## Finding the biaxial strain in its plane that gives La2GeBr2 (single layer) the wanted band gap

The task here is to find the biaxial strain in its plane at which La2GeBr2 (single layer) has a band gap of 0.53 eV, allowing 0.01 eV either way. The calculations use PBEsol in VASP. I can only run the calculation at the following settings: 0, +0.8, +1.6 and +2.4 %.

My first run is at 0 %. The result is 0.36 eV. My first run used a setting at the end of the range, and its value came out too low. Only settings on one side remain, so I try +1.6 % next, which gives 0.48 eV.

A straight line through the last two runs reaches the target at about +2.27 %. The nearest setting available is +2.4 %, which gives 0.53 eV. With this I have reached 0.53 eV within the tolerance, after three runs in all.